Goal: the pressure at which the lattice parameter a of NbCu6Mo (P-6m2) reaches 5.2770 Å, within 0.0040 Å. Calculations use PBEsol in VASP. Calculations can be done for 0, 2, 4 and 8 GPa and for no other settings.

The search starts at 2 GPa, which gives 5.3308 Å.

Pressure usually shortens the lattice parameters. The value so far is too high. So 8 GPa is tried next. It gives 5.2778 Å. This lies within the tolerance. The search ends.